For MgCN2 (R-3m), we search for the biaxial strain in the (11-20) plane at which the volume per atom equals 10.75 Å³ within 0.01 Å³. All runs use PBEsol in VASP. The set of possible settings consists of -1.5, -1, -0.5 and 0 % and nothing in between.

At 0 %, the first calculation yields 10.82 Å³.

The current result is too high. We use the fact that stretching a crystal usually gives it more volume and choose -0.5 % as the next setting. This run gives 10.75 Å³.

With this run the target 10.75 Å³ is met within the tolerance. The search is complete after two runs.